The minimum direct gap of Sr2HfTiO6 (I4/m) is to be brought to 2.72 eV, within 0.01 eV, by choosing the biaxial strain in the (001) plane. The calculations use Quantum ESPRESSO with PBE. Calculations can be done at 0, +0.75, +1.5 and +2.25 % and at no other setting.

Starting at +2.25 %, the result is 2.56 eV.
A value that is too low at the outermost setting leaves a single direction open. The search therefore continues with +0.75 % and obtains 2.68 eV.
A straight line through the last two runs reaches the target at about +0.25 %. The nearest setting available is 0 %, which gives 2.72 eV.
This agrees with 2.72 eV to within the tolerance, and the search is complete.

The following table gives each of these runs in order of execution.

| strain (%) | minimum direct gap (eV) |
|---|---|
| 2.25 | 2.56 |
| 0.75 | 2.68 |
| 0 | 2.72 |